For CoNiPt4 (P4/nmm), we searched for the shear strain between [110] and [001] at which the mean nearest-neighbour distance equals 2.614 Å to within 0.002 Å, using PET-OMat-S as implemented in UPET. Only the settings 0, +1.5, +3 and +4.5 % are accessible in these calculations.

We started at 0 %, which gives 2.629 Å.

Because the first run was made at an extreme setting and its value came out too high, the search can move in one direction only. With +1.5 %, the result is 2.613 Å.

This is within the tolerance of the target, and the search ends here.